The share of N replaced by C required for the lattice parameter b of TaW2MoN4 (Amm2) to reach 5.778 Å, within a tolerance of 0.002 Å, is located by a series of r2SCAN runs in VASP. No settings other than 0, 8.33, 12.5 and 25 % were available for the calculations.

The first run, at 25 %, gives 5.806 Å.

The value from the first run at an extreme setting was found to be too high, which left settings on one side only. 8.33 % was taken next and gave 5.777 Å.

The tolerance is therefore satisfied, and the search was completed after two runs.